Which of 11 crystals of space group Pm that contain oxygen has an effective electron mass of 0.77 mₑ, within 0.04 mₑ? We calculate the effective electron mass with PBEsol in VASP, one candidate at a time.

From earlier calculations, each candidate has a known band gap. The table collects them.

```
candidate       band gap (eV)
Mg2Zn4Ga3InO12            0.9
Mg3Zn4CdO8                0.9
Y7InO12                   2.9
Mg2ZnCdS3O                1.2
Hf2SiGeO8                 2.6
Mg3CdO4                   1.7
ZrHf2SnO8                 3.0
CdPbSe2O6                 2.8
LaLuY2O6                  4.0
MgZnSn2O4                 1.4
HfTiSiGeO8                1.8
```

Earlier results give us a rule of thumb for crystals of space group Pm that contain oxygen. When the band gap is larger, the effective electron mass is mostly larger too. This guides which candidate we try. We start with Mg2Zn4Ga3InO12. The result is 0.20 mₑ. The result is too low. We move to a larger band gap and take Hf2SiGeO8 (2.6 eV). It gives 0.47 mₑ. Too low. The next candidate should have a larger band gap. We choose ZrHf2SnO8, whose band gap is 3.0 eV, and get 0.55 mₑ. We are below the target. So we look for a larger band gap. LaLuY2O6, at 4.0 eV, gives 1.10 mₑ. After four runs, the search stops here without a match. The results so far, read together with the rule that guided the search, put the wanted band gap between 3.0 eV and 4.0 eV. None of the untried candidates falls in that range. The closest result was for ZrHf2SnO8, at 0.55 mₑ.